**Finding the share of Al replaced by In that gives Al2O3 (R-3c) the density we want**

Our goal here is a density of 6.89 g/cm³ for Al2O3 (R-3c), within 0.10 g/cm³. We vary the share of Al replaced by In and calculate each setting with revPBE+D3(BJ) in SIESTA. The runs are limited to 0, 25, 50, 75 and 100 %, and nothing in between.

At 50 %, our first calculation gives 6.16 g/cm³.
That is too low, and one run doesn't tell us which way to go, so we try 100 % next, which gives 6.94 g/cm³.
That is within the tolerance, so we stop here after two runs.